The aim was to find the biaxial strain in the (111) plane at which the mean nearest-neighbour distance of Si (diamond) reached 2.3538 Å within 0.0006 Å. This was determined from PBEsol calculations in Quantum ESPRESSO. The grid of settings comprised -1.5, 0, +1.5 and +3 % only.

The search began at 0 %, where the value was 2.3522 Å. The run so far had given a value that was too low. The next setting, +1.5 %, was taken on the side indicated because stretching a crystal usually moves its atoms apart. It yielded 2.3542 Å.

This lay close enough to the target of 2.3538 Å, and the search stopped after two runs. Between the runs, interpolation gave about +1.20 % as the setting for exactly 2.3538 Å.